On the biaxial strain in the (001) plane required for a prescribed band gap of WO3 (P4/ncc)

The question addressed here is at which biaxial strain in the (001) plane the band gap of WO3 (P4/ncc) reaches 0.854 eV, within 0.020 eV. It is answered by r2SCAN calculations in the unnamed plane-wave code. The set of settings at which runs are possible is limited to 0, +1.2, +2.4 and +3.6 %.

Starting at 0 %, the calculation returns 1.532 eV. The search began at an extreme of the available settings. The value obtained there was too high, which leaves only settings on one side. Of these, +2.4 % is taken next and gives 0.912 eV. Since the last step moved towards the target without reaching it, the setting is advanced further, to +3.6 %, where the value is 0.867 eV. With this result inside the tolerance, the search ends.